Finding among crystals that contain tantalum a crystal with a target degree of spin polarisation near the Fermi level

The exercise asked which of 9 crystals that contain tantalum had a degree of spin polarisation near the Fermi level of 10.24 %, within 2.00 %. The degree of spin polarisation near the Fermi level was calculated with PBE in VASP, one candidate at a time. All crystal structures had been relaxed beforehand with PBEsol. Before any runs were made, the mean atomic mass of every candidate was available, and the table listed it.

| candidate | mean atomic mass (u) |
|---|---|
| TaCrC2 (R-3m) | 64.2 |
| Ca2TaFeO6 (P4/mmm) | 41.3 |
| TaFePb2O6 (P4/mmm) | 74.7 |
| Ba2TaFeO6 (P4/mmm) | 60.7 |
| TaMnB4 (R3m) | 46.5 |
| Ti3Ta3C4 (P3m1) | 73.4 |
| TaMnGe4 (C2/m) | 87.7 |
| TiTaO4 (P-4m2) | 48.8 |
| TaMnC2 (Amm2) | 65.0 |

For crystals that contain tantalum, earlier results indicated that a higher mean atomic mass mostly went with a lower degree of spin polarisation near the Fermi level. We used this to choose among the candidates.

The search started with TiTaO4. Its degree of spin polarisation near the Fermi level was 82.82 %.

Being too high, the result led to the choice of TaMnGe4, a crystal with a higher mean atomic mass of 87.7 u, which yielded 10.55 %.

The value was close enough to 10.24 %, and the search stopped with this crystal.